Formation energy across crystals that contain tin: a targeted search

Target: a formation energy of −1.67 eV/atom ± 0.10 eV/atom. Candidates: 14 crystals that contain tin. Method: r2SCAN, VASP 6.6.1, one candidate per run.

For each candidate, the mean nearest-neighbour distance is already available from previous calculations, as follows.

```
candidate              mean nearest-neighbour distance (Å)
Si2Sn3 (Cm)                                         2.5707
Sr2NbSnO6 (I4/m)                                    2.1389
Si2GeSnO8 (Pmmm)                                    1.8378
SnPbPBr (P2/m)                                      2.9310
Cd3SnTe4 (I4/mmm)                                   3.0525
Cs2Sn2IBr4Cl (P4/mmm)                               3.1211
BaSr2Sn3O9 (P4/mmm)                                 2.2072
SnPb3 (P-4m2)                                       2.9563
MgSnS3 (Cm)                                         2.4962
RbK3Sn2I12 (P1)                                     3.0507
HfSnPb2O6 (Pmm2)                                    2.1076
Cd3Ag2Sn (C2/m)                                     2.9885
ZrGe2SnO6 (P4/mmm)                                  2.1819
Ta3Ge3SnC (Cm)                                      2.3015
```

For crystals that contain tin, previous results show that the formation energy is mostly higher where the mean nearest-neighbour distance is larger. The next candidate is chosen with this in mind.

1. The calculation of Sr2NbSnO6, as first candidate, yields −2.75 eV/atom.
2. This is too low, so a crystal with a larger mean nearest-neighbour distance is taken next: Si2Sn3, with 2.5707 Å. It gives 0.11 eV/atom.
3. On a linear estimate the target corresponds to a mean nearest-neighbour distance of about 2.3020 Å. Among those left, Ta3Ge3SnC lies closest with 2.3015 Å. Its result is 0.06 eV/atom.
4. This is too high, so a crystal with a smaller mean nearest-neighbour distance is taken next: ZrGe2SnO6, with 2.1819 Å. It gives −1.66 eV/atom.

This crystal is therefore the one sought, and no further candidates are examined.